To find which of 11 crystals of four elements reaches a mean nearest-neighbour distance of 2.19 Å, to within 0.04 Å, the candidates go through r2SCAN calculations in VASP one at a time.

What is known in advance is the mean atomic mass of each candidate, given in the following table.

| candidate | structure | mean atomic mass (u) |
|---|---|---|
| Zr2Ta3NbN3 | Cm | 96 |
| Zn2PHS5 | P-1 | 36 |
| TaAl2BiO8 | P2 | 48 |
| Hf2Sn2SeS7 | Cm | 75 |
| TiTa2Nb2N5 | P-6m2 | 67 |
| AlIn2RuO6 | R-3 | 45 |
| Rb2AgSbCl6 | Fm-3m | 61 |
| CdPbTeSe | Pmm2 | 132 |
| Cs8BrN2Cl | F-43m | 101 |
| SiGeSn2O8 | Immm | 39 |
| BaTi2SnO6 | P4/mmm | 45 |

Among crystals of four elements, a higher mean atomic mass has mostly gone with a larger mean nearest-neighbour distance in earlier results, and the search uses this to pick candidates.

The search starts with TaAl2BiO8, whose mean nearest-neighbour distance turns out to be 1.91 Å. The result is too low. Aiming higher, we pick a candidate with a higher mean atomic mass, namely TiTa2Nb2N5 with 67 u, and obtain 2.21 Å. That matches the target of 2.19 Å within the tolerance, so the search ends with this crystal.